At which biaxial strain in the (001) plane does the mean nearest-neighbour distance of InSb3Te4Se2 (Cm) come to 2.8641 Å, within 0.0010 Å? This is found out here by a series of calculations with MACE-MPA-0+D3(BJ), carried out in MACE. The choice of settings is limited, since a run can be set up only at -3.6, -2.4, -1.2 and 0 %.

At 0 %, the first run gives 2.8847 Å. A value that is too high has been obtained. As stretching a crystal usually moves its atoms apart, the next run is made at -2.4 %. This run yields 2.8718 Å.

By a linear estimate through the last two points, about -3.8 % would be needed. The run is therefore made at -3.6 %, the nearest available setting, and gives 2.8644 Å. The required accuracy has been reached, and the search is finished with three runs.

The runs are collected in the following table in the order in which they were carried out.

\begin{tabular}{lr}
\hline
strain (\%) & mean nearest-neighbour distance (Å) \\
\hline
0 & 2.8847 \\
-2.4 & 2.8718 \\
-3.6 & 2.8644 \\
\hline
\end{tabular}